There are 13 crystals of space group Pnma to choose from. We want one whose maximum zone-centre phonon frequency without LO shift is 596 cm⁻¹, to within 20 cm⁻¹. The maximum zone-centre phonon frequency without LO shift is calculated for each candidate in turn, with UPET at the PET-OMat-S level. For each candidate, the volume per atom is known from earlier calculations. The table lists these values.

```
candidate  volume per atom (Å³)
CaCuBi                    24.34
AgBiS                     29.02
PdSi                      15.05
NiGe                      13.64
NiReP                     12.11
SrCaO2                    16.26
WPb2O5                    15.16
MnCoB                      9.08
NaAgSe                    21.98
W3C                       13.19
SnS                       25.65
ThNi                      21.46
CsGeBr3                   36.44
```

We pick candidates using earlier results for crystals of space group Pnma. In that group, a larger volume per atom mostly means a lower maximum zone-centre phonon frequency without LO shift.

For SnS, the first candidate, we get 274 cm⁻¹. Since the value is too low, we look for a smaller volume per atom. NiGe has 13.64 Å³. It gives 263 cm⁻¹. The rule of thumb fails for NiGe. Its result moved away from the target, so the volume per atom is not the whole story. Since the value is too low, we look for a smaller volume per atom. MnCoB has 9.08 Å³. It gives 588 cm⁻¹. This is the crystal the search was after. It took three runs to find it.